The task is to find, among 11 crystals of space group F-43m that contain oxygen, a crystal whose electronic permittivity is 5.3, within 0.2. Each candidate is calculated in turn with PBE as implemented in VASP.

The table below lists the minimum direct gap of the candidates, as obtained in earlier calculations.

```
candidate   minimum direct gap (eV)
CaSO4                           5.0
MgZnGa4O8                       2.8
SrHfMoO6                        1.4
ZnAl4CdO8                       3.1
BaHfMoO6                        1.4
RbSrLaWO6                       2.6
BaCaYTaO6                       3.4
HfTiO4                          4.0
CaHfMoO6                        1.4
BaCaHfTiO6                      2.4
SnSiO4                          2.8
```

The choice of the next candidate follows a tendency seen in earlier results for crystals of space group F-43m that contain oxygen, where a larger minimum direct gap mostly goes with a lower electronic permittivity.

The first candidate is SnSiO4, with an electronic permittivity of 2.2. Because this is too low, the search moves to BaHfMoO6, a crystal with a smaller minimum direct gap of 1.4 eV. Its result is 6.2. With the result above the target, we continue with BaCaHfTiO6, whose minimum direct gap is larger at 2.4 eV. It gives 5.4. For BaCaHfTiO6 we obtain 5.4, which meets the target after three runs.